Lattice parameter c of MoS2 (R3m) as a function of share of S replaced by As

The question is: what share of S replaced by As brings the lattice parameter c of MoS2 (R3m) to 18.09 Å, to within 0.03 Å? The calculations use r2SCAN+D3(BJ) in the unnamed plane-wave code. For this question, the set of allowed settings is fixed: 0, 3.12, 5.56 and 12.5 %.

Run 1 is at 3.12 % and gives 18.25 Å.
This is too high. One run does not show which direction to go, so a second run is made at 5.56 %. It gives 18.10 Å.
This lies within the tolerance around the target, and the search is complete after two runs.